Finding the biaxial strain in the (0001) plane at which SiGe3O8 (R-3) reaches a target volume per atom

For SiGe3O8 (R-3), we look for the biaxial strain in the (0001) plane that gives a volume per atom of 8.496 Å³ within 0.020 Å³. Each run is a calculation with rigid-ion Morse in LAMMPS 22 Jul 2025. Calculations can be carried out only at the following settings: -2.4, -1.2, 0, +1.2 and +2.4 %.

The run at 0 % serves as a starting point and gives 8.698 Å³. The value obtained so far is too high. Since stretching a crystal usually gives it more volume, the next run uses −2.4 %, which gives 8.490 Å³. With this value the target of 8.496 Å³ is met within the tolerance, and the search is finished. By interpolation, the setting giving exactly 8.496 Å³ is about −2.33 %.